## Searching crystals of space group P4/mmm that contain sulfur for a target band gap

Target: a band gap of 3.05 eV, tolerance 0.10 eV, among 15 crystals of space group P4/mmm that contain sulfur. The calculations use HSE06@PBE in GPAW 26.7.0 and treat one candidate at a time. A prior relaxation with PBE supplies the structures used here.

The mean atomic mass of every candidate is already known:

| candidate | mean atomic mass (u) |
|---|---|
| Pb6TeSe2S3 | 135 |
| Li4SeS | 23 |
| SrLi4S2Br2 | 38 |
| Hf2SeSF4 | 68 |
| Ba3ZnP2S | 82 |
| Li4SO | 13 |
| Li6S2ICl | 27 |
| Ba2ZrHfS6 | 74 |
| Pb2TeS | 144 |
| BaSrSO | 68 |
| RbHf2AlS6 | 66 |
| Ba2SeS | 96 |
| Mg2SeS | 40 |
| HfPbSO2 | 90 |
| Mg4Te2SeS | 58 |

In crystals of space group P4/mmm that contain sulfur, a higher mean atomic mass usually comes with a smaller band gap, according to earlier results. The search relies on this.

The first calculation treats Ba3ZnP2S and yields 1.00 eV. The result falls short of the target. We move to a lower mean atomic mass and pick Li6S2ICl (27 u), which gives 4.67 eV. A linear estimate points to a mean atomic mass of roughly 51 u. The closest remaining candidate is Mg4Te2SeS, with 58 u. It yields 1.55 eV. A straight line through the last two results puts the target at a mean atomic mass of about 43 u. Of the remaining candidates, Mg2SeS comes closest (40 u) and gives 3.08 eV. This crystal meets the target of 3.05 eV. The search ends after four runs.